**Finding the pressure that gives TaNb3Bi4 (Pmm2) a chosen lattice parameter a**

Which pressure gives TaNb3Bi4 (Pmm2) a lattice parameter a of 3.837 Å, within 0.002 Å? To find out, we calculate the lattice parameter a with PBE in VASP at several settings. The choice is restricted to 0, 1.5, 3 and 6 GPa, since these are the only settings at which a run can be made.

Starting at 6 GPa, we find 3.801 Å. So far the value is too low. Physics gives a clear hint here: pressure usually shortens the lattice parameters. Following that hint, we move to 1.5 GPa and obtain 3.837 Å. This result lies within the tolerance, which completes the search.